The question is which strain along [100] under uniaxial stress brings the transverse strain of Li2ZnCdP2 (P-4m2) to -0.36 %, within 0.08 %. Calculations with CHGNet 0.3.0 in the chgnet package answer it. Runs are possible only at -2, -1, +1 and +2 %.

First setting: -2 %. Result: 0.82 %.

The value so far is too high. It is known that a crystal that is stretched in one direction usually shrinks across it. This points to -1 %. The run there gave 0.46 %.

A straight line through the last two results points to roughly +1.3 %. The next run uses +1 %, the nearest setting. It yields -0.39 %.

This is within the tolerance. The search ends.